### Reaching a chosen strain normal to the plane in ZnTe (P6_422) by adjusting the biaxial strain in the (11-20) plane

Using VASP 6.6.1 at the PBEsol level, we search for the biaxial strain in the (11-20) plane that brings the strain normal to the plane of ZnTe (P6_422) to 1.7 % within 0.2 %. The accessible settings are limited to -2.4, -1.2, +1.2 and +2.4 %.

We start at -1.2 % and obtain 1.0 %.

The value so far is too low. Since a crystal that is stretched in a plane usually gets thinner across it, the next run uses -2.4 % and gives 2.1 %.

For the target of 1.7 %, the two neighbouring settings -2.4 % and -1.2 % give results on either side, both outside the tolerance. Closest among them is -2.4 %, with 2.1 %. Drawing a straight line between the two results gives about -2.0 %.